Which of the 10 crystals of space group R3 reaches a mean nearest-neighbour distance of 2.5967 Å, within 0.0200 Å, follows from calculations with PBE+D3(BJ) in GPAW, run for one candidate at a time.

Below, the table shows the mean atomic mass of each candidate, available beforehand.

```
candidate,mean atomic mass (u)
TaNbH2S6,47
CrWGe2Te6,115
ScAlCl6,36
AlGaIn2O6,42
Pt3Se5S,112
Sn3SeS5,66
ZrHfTiS6,57
YSbI6,122
YScCl6,43
Li2NbPS6,33
```

Among crystals of space group R3, a higher mean atomic mass mostly goes with a larger mean nearest-neighbour distance, according to earlier results. The search uses this to choose candidates. The first candidate is YSbI6. Its mean nearest-neighbour distance is 3.0187 Å. Since the value lies above the target, the search picks Sn3SeS5, whose mean atomic mass of 66 u is lower. It gives 2.5921 Å. This crystal meets the target of 2.5967 Å, so no further candidate follows.